We are looking for a crystal among 12 crystals that contain antimony with a longitudinal speed of sound of 4.74 km/s, give or take 0.04 km/s. Each candidate is calculated in turn with PET-OMAD-S in UPET 0.3.1. We already have the mean atomic mass for each candidate, so we list it here:

```
candidate       structure  mean atomic mass (u)
Al4Ga2Sb3As3           Cm                    70
PbSb2O6             P-31m                    61
InB4Sb5               R3m                    77
In5Sb2As3           I-4m2                   104
Al2BSb3              P3m1                    72
Ca4In4Sb3As           R3m                    88
Al3Ga6InSb2P12         C2                    51
Al2In2Sb3P            R3m                    85
AlGa2InSb4             Pm                    96
Zr2GaSb              Amm2                    93
Al7SbAs5P             R3m                    51
AlIn2SbP2            P3m1                    73
```

For crystals that contain antimony, earlier results suggest that the mean atomic mass and the longitudinal speed of sound tend to move in opposite directions: a higher mean atomic mass mostly means a lower longitudinal speed of sound. That guides which candidate to try.

First up is Al4Ga2Sb3As3, with a longitudinal speed of sound of 4.65 km/s. That is too low. The next candidate, PbSb2O6, has a lower mean atomic mass (61 u) and gives 4.74 km/s. This crystal meets the target of 4.74 km/s within the tolerance, and the search ends.